This record follows a search for the pressure that brings the lattice parameter a of AlCu2Ag (F-43m) to 5.974 Å, within 0.004 Å. All runs used PBEsol in VASP. Calculations are available only at the following settings: 0, 1.5, 3 and 6 GPa.

The first run, at 0 GPa, gives 5.997 Å. At this point the result is too high. It is known that pressure usually shortens the lattice parameters. The search therefore continues with 1.5 GPa, and the value becomes 5.976 Å. The result lies within the tolerance, and no further runs are needed.